## Screening crystals that contain carbon by mean nearest-neighbour distance

The question is which of the 16 crystals that contain carbon reaches a mean nearest-neighbour distance of 2.126 Å within 0.020 Å. Each candidate gets its own calculation with MACE-MPA-0 in MACE 0.3.16. The mean atomic mass of each candidate is listed below. These values are already known.

```
candidate   structure  mean atomic mass (u)
Ti4VCN4           R3m                  31.0
TaWCN              Cm                  97.7
Hf2Ta3NbC6         Cm                  88.7
TaWSiC            R3m                 101.2
ZrTa2CN2           Pm                  82.2
V3WC4           Pm-3m                  48.1
HfTa3C2      P6_3/mmc                 124.2
Zr3HfC4          Cmmm                  62.5
ZrMoCN            R3m                  53.3
SiC3            P-4m2                  16.0
Nb3Al3C4         P3m1                  40.8
TaC         rock salt                  96.5
Ti3AuC          Pm-3m                  70.5
TaNbC2          Fd-3m                  74.5
Si2GeC          I-42d                  35.2
MoSiC2         P6_3mc                  37.0
```

Earlier results on crystals that contain carbon give a trend. Where the mean atomic mass is higher, the mean nearest-neighbour distance is mostly larger. The choice of candidate follows it. The first calculation, for Zr3HfC4, gives 2.347 Å. This is above the target. A candidate with a lower mean atomic mass is needed, and SiC3 (16.0 u) is chosen. It gives 1.695 Å. The linear estimate from the last two results is a mean atomic mass of about 46.7 u. Among the remaining candidates, V3WC4 is nearest, with 48.1 u. The result is 2.111 Å. This crystal matches the target. The search ends after three runs.